The aim is to find, among 10 films that contain cadmium, one with a maximum atomic spin moment of 3.78 μB (tolerance 0.09 μB). Each candidate is calculated in turn with PBEsol in GPAW.

Each candidate already has a calculated density of states near the Fermi level from earlier work. These are the values:

```
candidate       crystal structure                    film  DOS within 0.2 eV of the Fermi level (states/eV per atom)
MnAlCdCu(110)                P4mm                   6.0 Å                                                        0.7
CdCoTe2(11-20)                R3m                   6.4 Å                                                        1.0
Mn2CdSi(110)               P4/mmm                   5.8 Å                                                        0.9
MnCdSeS(11-20)                R3m                   7.6 Å                                                        0.2
MnCdTe2(11-20)              P-3m1                   6.2 Å                                                        0.4
CrCdTe2(010)                  R3m                   8.9 Å                                                        0.3
MnCdCoSi(110)                P4mm                   7.8 Å                                                        0.7
Mn2CdO3(001)                    –  7 Å, Mn at the surface                                                        0.1
CdCu2O3(001)                    –  7 Å, Cu at the surface                                                        0.8
CrCdSe2(11-20)                R3m                   6.2 Å                                                        0.4
```

Among films that contain cadmium, a higher density of states near the Fermi level has mostly gone with a smaller maximum atomic spin moment in earlier results, so the search uses that. Starting with CdCu2O3(001), the maximum atomic spin moment comes out as 0.33 μB. Since the value is too low, a lower density of states near the Fermi level is needed. Mn2CdO3(001), with 0.1 states/eV per atom, gives 4.38 μB. Linear estimate from the last two points: density of states near the Fermi level about 0.2 states/eV per atom. Nearest candidate left: MnCdSeS(11-20) at 0.2 states/eV per atom. Result: 4.12 μB. A linear estimate through the last two runs gives about 0.3 states/eV per atom in density of states near the Fermi level. The closest candidate not yet run is CrCdTe2(010), at 0.3 states/eV per atom. It gives 3.25 μB. Nothing found. Going by the data collected and the rule the search follows, the window for density of states near the Fermi level is 0.2 states/eV per atom to 0.3 states/eV per atom, and no remaining candidate sits inside it. The nearest value came from MnCdSeS(11-20): 4.12 μB.